# Selection of crystals of space group R-3 by elastic constant C13

PET-OMat-S+D3(BJ) calculations in UPET are used to find, among 9 crystals of space group R-3, one with an elastic constant C13 of 16 GPa. A result within 2 GPa counts as a match. Candidates are calculated one by one. Below is the formation energy for every candidate. These values were calculated earlier.

| candidate | formation energy (eV/atom) |
|---|---|
| ScInB2S6 | -0.8629 |
| HfSn2S6 | -0.8724 |
| Cu2GeCl6 | -0.8509 |
| LaScB2S6 | -1.2546 |
| HgSnS3 | -0.3895 |
| ZnSnS3 | -0.5781 |
| LuScB2S6 | -1.2325 |
| BiSbI6 | -0.7315 |
| YScB2S6 | -1.2440 |

The choice is guided by earlier results for crystals of space group R-3. In these, a higher formation energy mostly comes with a lower elastic constant C13.

The first candidate is LaScB2S6. Its elastic constant C13 comes out at 52 GPa. Above the target. The search turns to BiSbI6, whose formation energy is -0.7315 eV/atom, a higher value. Its result is 5 GPa. A straight line through the last two results puts the target at a formation energy of about -0.8539 eV/atom. Of the candidates left, Cu2GeCl6 comes nearest, with -0.8509 eV/atom. It gives 2 GPa. The result for Cu2GeCl6 moved away from the target, against the rule of thumb. The formation energy is not all that counts. To bring the value up, HfSn2S6 is calculated next, with a lower formation energy of -0.8724 eV/atom. It yields 16 GPa. This crystal is the match. The search took four runs.